Using PBEsol in SIESTA, we calculate the formation energy of 12 crystals that contain indium one at a time until one lies within 0.0300 eV/atom of -1.4118 eV/atom. The mean atomic mass of every candidate is already known and is listed below.

```
candidate           mean atomic mass (u)
In3Sn (Cmmm)                       115.8
YIn3N4 (Pmmm)                       61.2
ScTaInC (P-6m2)                     88.2
In4SbP2N (P-4m2)                    82.1
AlIn2As2N (P3m1)                    70.1
AlGaInP3 (Pmm2)                     50.7
GaInAs2 (P3m1)                      83.6
Al2In2SbAs3 (R3m)                   78.8
ScAl4Ga2InP8 (Pm)                   40.9
GaIn5As5P (Cm)                      87.5
Sc2AlInN4 (Pmma)                    36.0
Ga2In3As2P3 (Imm2)                  72.7
```

Earlier results for crystals that contain indium show that those with a higher mean atomic mass mostly have a higher formation energy. This guides the choice of the next candidate. First we calculate In4SbP2N: the formation energy is -0.0083 eV/atom. The value is too high. Sc2AlInN4, with a lower mean atomic mass of 36.0 u, comes next and gives -1.4181 eV/atom. This is the crystal the search was looking for.